# SnSiO4 (P2): setting the density by way of the biaxial strain in the (100) plane

Here the task is to find which biaxial strain in the (100) plane gives SnSiO4 (P2) a density of 4.06 g/cm³, within 0.01 g/cm³, and PBE calculations in VASP do the work. Keep in mind, though, that runs are possible at -1.6, -0.8, 0, +0.8 and +1.6 % and nowhere in between.

The first run is at 0 %, and it comes out at 3.97 g/cm³. The value so far is too low, and since stretching a crystal usually lowers its density, the next setting to try is -1.6 %, which gives 4.06 g/cm³. That result is within the tolerance, and the search ends.